# Finding the share of Pt replaced by Pd that gives La3Pt2 (R-3) a target formation energy

This search asks at which share of Pt replaced by Pd the formation energy of La3Pt2 (R-3) reaches -0.83 eV/atom, within 0.02 eV/atom. PBEsol calculations in VASP answer it. Runs exist only at the following settings: 0, 33.3, 66.7, 83.3 and 100 %.

The first run, at 66.7 %, gives -0.71 eV/atom.
Since the value is too high and one run gives no direction, the next run goes to 83.3 %. It returns -0.66 eV/atom.
From a linear estimate through the last two points, the target lies near 27 %. We take 33.3 %, the nearest setting, and get -0.82 eV/atom.
The target, -0.83 eV/atom, is reached within the tolerance, and the search stops.